## Which of the crystals of three elements has the wanted band gap?

This search covers 12 crystals of three elements. The target is a band gap of 2.6 eV, within 0.2 eV. We run PBE0 in PySCF 2.15.1 for one candidate at a time. The structures used here come from an earlier relaxation with PBEsol, which is another method. Below is the mean atomic mass of each candidate. These values are already known.

```
candidate  structure  mean atomic mass (u)
ZrHfO4          Cmmm                 55.62
InAlSb2        P-4m2                 96.33
Pb2TeSe         P3m1                155.24
GaAlSb2        P-4m2                 85.06
Li2CuSb        F-43m                 49.80
TiSnO4          Cmmm                 38.43
TiSiO4          Cmmm                 23.32
Al2InAs3        Imm2                 65.59
AlBAs2         P-4m2                 46.91
K4ICl3         Pm-3m                 48.71
AlCuSe2        I-42d                 62.12
ScAl3N4         P3m1                 22.74
```

This rule holds for crystals of three elements in earlier results: if the mean atomic mass is higher, the band gap is mostly smaller. It guides the search.

The search begins with InAlSb2, which gives 2.0 eV. The value is below the target. So the next crystal should have a lower mean atomic mass. GaAlSb2 has 85.06 u, and it gives 1.6 eV. GaAlSb2 gives a result further from the target. This contradicts the rule of thumb. Other things besides the mean atomic mass matter. We keep searching. Since the result was below the target, I moved to a lower mean atomic mass and took Al2InAs3 (65.59 u). This gave 2.5 eV. The search ends here, after three runs. This is the crystal we looked for.